Finding a target maximum zone-centre phonon frequency without LO shift among crystals of space group Cmmm

Which of these 12 crystals of space group Cmmm reaches a maximum zone-centre phonon frequency without LO shift of 611.41 cm⁻¹, to within 30.00 cm⁻¹? Candidates were calculated one by one, r2SCAN in the unnamed code.

Earlier calculations give the following mean nearest-neighbour distances for the candidates:

| candidate | mean nearest-neighbour distance (Å) |
|---|---|
| AlWSe4 | 2.48 |
| TaW | 2.77 |
| AlWS4 | 2.35 |
| NbW | 2.79 |
| BaCu3O4 | 2.03 |
| TiSiO4 | 1.82 |
| BaNi3O4 | 1.97 |
| ThTiB4 | 2.07 |
| VWSi4 | 2.57 |
| NbWSi4 | 2.65 |
| TaWSi4 | 2.65 |
| TiSi3O8 | 1.79 |

Earlier results for crystals of space group Cmmm show that those with a larger mean nearest-neighbour distance mostly have a lower maximum zone-centre phonon frequency without LO shift. That guides the choice here.

BaNi3O4 first: 1284.58 cm⁻¹. The result is too high. TaW, whose mean nearest-neighbour distance is 2.77 Å and so larger, gives 195.18 cm⁻¹. Fitting a line through the last two results gives a mean nearest-neighbour distance of roughly 2.46 Å. Of the remaining crystals, AlWSe4 comes closest with 2.48 Å, and gives 353.60 cm⁻¹. Linear estimate from the last two points: mean nearest-neighbour distance about 2.01 Å. Nearest candidate left: BaCu3O4 at 2.03 Å. Result: 592.94 cm⁻¹. This crystal meets the target within the tolerance. Total: four runs.